# The share of Si replaced by Ge required for a chosen density in CdSiAsP (Cc)

The problem is to find the share of Si replaced by Ge at which the density of CdSiAsP (Cc) reaches 4.55 g/cm³, within 0.03 g/cm³. Calculations with r2SCAN in VASP are used to answer it. Calculations are available only at the following settings: 0, 25, 50, 75 and 100 %.

Starting at 50 %, we obtain 4.81 g/cm³.

The result lies above the target. To learn in which direction to move, we make a second run at 100 % and obtain 5.07 g/cm³.

Drawing a straight line through the two most recent points, we expect the target at roughly 0 %. The closest setting we can use is 0 %. It gives 4.54 g/cm³.

The result therefore meets the target within the tolerance. In total, three runs were needed.